### Screening of crystals that contain phosphorus for a target minimum direct gap

Among 10 crystals that contain phosphorus, a crystal with a minimum direct gap of 2.11 eV (tolerance 0.06 eV) is sought. Candidates are calculated one after the other with SCAN using GPAW 26.7.0. The calculations were performed on structures previously relaxed at the r2SCAN level.

For each candidate, the mean atomic mass is available in advance, as shown below.

| candidate | mean atomic mass (u) |
|---|---|
| GaInP2 (R3m) | 62 |
| Al4SbAsP2 (P-42m) | 46 |
| Ga4SbAsP2 (P-42m) | 67 |
| Ga3In3As5P (Pmm2) | 80 |
| AlGa2As2P (Imm2) | 58 |
| Ga5AsP4 (Cm) | 55 |
| GaInAsP (R3m) | 73 |
| Al5AsP4 (I-4) | 33 |
| Ga6AsP5 (C222) | 54 |
| Ga3As2P (Imm2) | 65 |

The choice is guided by earlier results for crystals that contain phosphorus, in which the minimum direct gap is mostly smaller where the mean atomic mass is higher.

For GaInAsP, the first candidate, a minimum direct gap of 0.60 eV is calculated.

As the value lies below the target, Al4SbAsP2 is selected, having a lower mean atomic mass of 46 u. It gives 0.86 eV.

Too low a value calls for a lower mean atomic mass, and Al5AsP4, with 33 u, is calculated next, yielding 2.30 eV.

On the basis of the results obtained and the rule by which the search was guided, the wanted crystal is expected to have a mean atomic mass between 33 u and 46 u. No untried candidate falls within this range, and the search is therefore closed without a match. The closest result, 2.30 eV, was obtained for Al5AsP4.